**Adjusting the minimum direct gap of CdS (zinc blende) by shear strain between [110] and [001]**

This section describes a search for the shear strain between [110] and [001] that brings the minimum direct gap of CdS (zinc blende) to 2.551 eV, within 0.005 eV. All runs use TASK in GPAW 26.7.0. The geometries were taken from an earlier relaxation carried out with r2SCAN. The set of admissible settings is restricted to 0, +1.5, +3 and +4.5 %.

At +4.5 %, the starting point, the calculation returns 2.448 eV. With the first run placed at the limit of the range and its value below the target, the choice of direction is fixed. The workflow proceeds to +1.5 %, for which the result is 2.522 eV. From the last two points, a linear estimate puts the target at roughly +0.3 %. Using 0 %, the nearest available setting, the calculation gives 2.553 eV. The result matches the target within the tolerance, and the workflow stops after three runs.